Tuning the volume per atom of SiO2 (rutile) by biaxial strain in the (001) plane

Here we look for the biaxial strain in the (001) plane at which the volume per atom of SiO2 (rutile) equals 7.96 Å³, within 0.01 Å³, based on PBEsol calculations in VASP. Runs are available only at the following settings: 0, +0.75, +1.5 and +2.25 %.

At 0 %, the starting point, the result is 7.87 Å³. At this point the value is too low. We know that stretching a crystal usually gives it more volume. Following that, the next choice is +1.5 %, and the result is 8.04 Å³. From a straight line through the two latest results, the target should be reached at roughly +0.79 %. At +0.75 %, the nearest setting available, the result is 7.96 Å³. That is within the tolerance of the target, so the search ends after three runs in total.